Matching a required Young's modulus across crystals that contain selenium

Which of the 13 crystals that contain selenium has a Young's modulus of 44.2 GPa, within 3.0 GPa? To answer this, candidates were calculated one after another with PBE in the unnamed code. The table below gives the volume per atom of every candidate as known from previous calculations.

| candidate | volume per atom (Å³) |
|---|---|
| Zn3CdTe2Se2 (Cmm2) | 28.0 |
| Ge4TeSe3 (R3m) | 25.1 |
| MgZnSe2 (R3m) | 25.2 |
| CdHg2Se3 (P3m1) | 30.4 |
| Cd2SnSe3 (P-3m1) | 24.9 |
| NbAu3Se3S (R3m) | 28.1 |
| Sn2PbTe2Se (P3m1) | 32.1 |
| Sc4Se3O3 (R32) | 17.4 |
| Li2ZnSeO (P4/mmm) | 12.9 |
| La4Se3N2 (Pnnm) | 26.3 |
| AlCuSe2 (I-42d) | 22.2 |
| Mg3ZnSe4 (Pm-3m) | 20.5 |
| GaCuSeS (Cc) | 20.8 |

In previous work on crystals that contain selenium, crystals with a larger volume per atom were found for the most part to have a lower Young's modulus. This observation informed the order in which candidates were examined.

The initial candidate was GaCuSeS, whose Young's modulus came out at 83.3 GPa. With the result above the target, the search moved to NbAu3Se3S, whose volume per atom is larger at 28.1 Å³, and obtained 44.0 GPa. As the value lies within the tolerance, this is the crystal sought, found after two runs.